Adjusting strain along [001] under uniaxial stress to reach a target density in GaAs (zinc blende)

The question is: what strain along [001] under uniaxial stress brings the density of GaAs (zinc blende) to 5.36 g/cm³, to within 0.01 g/cm³? The calculations use Tersoff in LAMMPS 22 Jul 2025. For this question, the set of allowed settings is fixed: -1.5, 0, +1.5 and +3 %.

The first run, at 0 %, gives 5.32 g/cm³. At this point the result is too low. It is known that stretching a crystal usually lowers its density. Applying this, the next setting is -1.5 %, and the run gives 5.35 g/cm³. This lies within the tolerance around the target, and the search is complete after two runs.